This record asks which of 8 oxygen vacancies in crystals that contain oxygen has a defect formation energy of 5.174 eV, to within 0.100 eV. The defect formation energy is calculated for one candidate at a time with r2SCAN+D3(BJ) in the unnamed plane-wave code. Values of outward shift of the neighbours from earlier calculations are listed for every candidate below.

```
candidate  crystal structure                                               defect  mean outward shift of neighbours (Å)
Cu2SO4                  Fddd                          O vacancy, cell of 27 atoms                                −0.278
Ba2LaTaO6                R-3                          O vacancy, cell of 29 atoms                                −0.006
Si3SnO8                 C2/m  O vacancy (next to 2 Si and 1 Sn), cell of 47 atoms                                −0.065
GeO2                P4_2/mnm                          O vacancy, cell of 47 atoms                                −0.024
NaLiNb2O6                 R3            O vacancy (3-fold site), cell of 39 atoms                                 0.093
GaBiO3                   R3c                          O vacancy, cell of 29 atoms                                −0.055
SnPbO3                  Cmcm            O vacancy (site 2 of 2), cell of 29 atoms                                 0.007
Zn3CdO4                 P3m1            O vacancy (site 3 of 8), cell of 47 atoms                                −0.197
```

The choice was guided by earlier results for oxygen vacancies in crystals that contain oxygen: where the outward shift of the neighbours is larger, the defect formation energy is mostly higher as well. First candidate: the O vacancy in Zn3CdO4, 4.269 eV. The value is below the target, so the O vacancy in Si3SnO8 is chosen for its larger outward shift of the neighbours of −0.065 Å. Its result is 5.179 eV. The search ends with this crystal, whose result is within the tolerance.